# Screening crystals that contain hafnium for a target band gap

Among 10 crystals that contain hafnium, one with a band gap of 0.66 eV, within 0.10 eV, is sought. Calculations use r2SCAN in GPAW, one candidate per run. Known mean atomic mass for all candidates is listed below.

```
candidate            mean atomic mass (u)
Hf2TiMoSi4 (Pmmm)                      77
HfTiSe4 (P2_1/m)                       90
ZrHf2TiO8 (Pmm2)                       52
Ba3HfSn2O9 (P4/mmm)                    65
Hf5InN6 (C2/m)                         91
Hf3Si3N8 (P31c)                        52
Zr3Hf3AlGe (R-3)                      114
HfSiO4 (P4/mmm)                        45
ZrHfS4 (Cmmm)                          66
Hf3Si3As8 (C2)                         87
```

Earlier results for crystals that contain hafnium mostly pair a higher mean atomic mass with a smaller band gap. The next candidate is chosen on that basis. The first candidate is Hf2TiMoSi4, with a band gap of 0.00 eV. Ba3HfSn2O9 follows, chosen for its lower mean atomic mass of 65 u. Result: 2.25 eV. The last two results, joined by a straight line, point to a mean atomic mass of about 73 u. Next is ZrHfS4 (66 u): 0.62 eV. That meets the target within the tolerance. This crystal is the one sought, and the search ends here.